**Target density of WMo4 (I4/m): determination of the biaxial strain in the (100) plane**

Calculations with LDA in Quantum ESPRESSO 7.5 determine the biaxial strain in the (100) plane at which the density of WMo4 (I4/m) comes to 12.469 g/cm³, within 0.010 g/cm³. Calculations are available only at 0, +0.5, +1 and +1.5 %.

First run: +0.5 %, with 12.402 g/cm³. The current value is too low. It is known that stretching a crystal usually lowers its density, so the search moves to 0 % and obtains 12.474 g/cm³. The result is within the tolerance, so the search stops here, after two runs. Interpolated between runs, 12.469 g/cm³ corresponds to about +0.035 %.